For Ta6O13 (C2/m), the biaxial strain in the (001) plane is adjusted until the calculated density lies within 0.02 g/cm³ of 8.37 g/cm³. All runs use PBEsol in CP2K 2026.2. Runs can be performed at 0, +0.8, +1.6 and +2.4 %, and at no other setting.

A first calculation at +0.8 % returns 8.48 g/cm³.

The current result is too high, and stretching a crystal usually lowers its density. The search therefore moves to +2.4 %. Result: 8.28 g/cm³.

From the last two runs a linear estimate gives about +1.68 %, so the next run is at +1.6 %, the nearest setting to it. It returns 8.38 g/cm³.

The result lies within the tolerance, so the search ends here.